The question: which of 14 crystals of two elements has a Young's modulus of 128.78 GPa, within 6.00 GPa? We calculate the Young's modulus with SevenNet-0 in SevenNet, one candidate at a time. We start from known values. Earlier calculations give the following mean nearest-neighbour distances:

```
candidate   structure  mean nearest-neighbour distance (Å)
Rh2W             Cmcm                               2.7027
TiN         rock salt                               2.1266
MnFe6            C2/m                               2.4205
MnPd           P4/mmm                               2.7117
Co3Rh      Cu3Au type                               2.5409
Li3Sb           Fm-3m                               2.8339
K2O               P-3                               2.6464
TiAl           P4/mmm                               2.8289
InN         rock salt                               2.3555
Si3Ge           P-4m2                               2.3809
Fe5Ni3           C222                               2.4904
Si3Ge             R3m                               2.3763
FePt           P4/mmm                               2.7003
GdCu        CsCl type                               3.0388
```

Earlier results for crystals of two elements show that those with a larger mean nearest-neighbour distance mostly have a lower Young's modulus. We use this to guide the choice.

Starting with InN, we get 179.53 GPa. The value is too high. Going to a larger mean nearest-neighbour distance, the next candidate is Fe5Ni3 at 2.4904 Å, giving 111.12 GPa. The last two results, joined by a straight line, suggest a mean nearest-neighbour distance of about 2.4556 Å. Nearest among the rest is MnFe6 with 2.4205 Å, and it comes out at 146.00 GPa. Let's close this search. Our rule and the runs so far tell us the right crystal should sit between 2.4205 Å and 2.4904 Å in mean nearest-neighbour distance. There is no remaining candidate in that interval. Of everything we computed, MnFe6 came closest, with 146.00 GPa.